# Candidate search for a given density among crystals of the CsCl type that contain palladium

Among 10 crystals of the CsCl type that contain palladium, one with a density of 9.55 g/cm³ ± 0.20 g/cm³ is sought. Each candidate is calculated in turn, using r2SCAN in VASP 6.6.1. Candidates and their known mean atomic mass:

| candidate | mean atomic mass (u) |
|---|---|
| HfPd | 142 |
| AlPd | 67 |
| FePd | 81 |
| MgPd | 65 |
| LiPd | 57 |
| NiPd | 83 |
| TaPd | 144 |
| ZrPd | 99 |
| PdSi | 67 |
| ScPd | 76 |

The choice relies on earlier results for crystals of the CsCl type that contain palladium: where the mean atomic mass is higher, the density is mostly higher.

Candidate 1, NiPd: density 10.57 g/cm³.

A candidate with a lower mean atomic mass should bring the value down. The next one is AlPd, whose mean atomic mass is 67 u, and it gives 7.79 g/cm³.

From a straight line through the last two points, the target corresponds to a mean atomic mass of about 77 u. ScPd, at 76 u, comes nearest among those left and yields 7.01 g/cm³.

The result for ScPd moved away from the target, against the rule of thumb. Mean atomic mass is not all that counts. The search continues. We fell short, so next comes FePd, whose mean atomic mass of 81 u is higher. Its result is 9.59 g/cm³.

This crystal satisfies the search for 9.55 g/cm³. Total: four runs.